### Dependence of the maximum atomic spin moment of FeCuSe2 (P3m1) on the biaxial strain in the (0001) plane

The question here is which biaxial strain in the (0001) plane gives FeCuSe2 (P3m1) a maximum atomic spin moment of 2.97 μB, within 0.01 μB. It is answered by a series of PBEsol calculations in GPAW. Before these calculations, the structures had been relaxed with PBE. Calculations are available only at the settings -1.5, -0.75, 0, +0.75 and +1.5 %.

A first calculation at +0.75 % gives a value of 3.08 μB. Since the result is too high and its dependence on the setting is not yet known, a second calculation is made at +1.5 %, giving 3.11 μB. A straight line fitted to the previous two runs crosses the target at about -2.00 %. The next calculation uses the closest available setting, -1.5 %, and yields 2.97 μB. The result falls within the tolerance, which ends the search after three runs.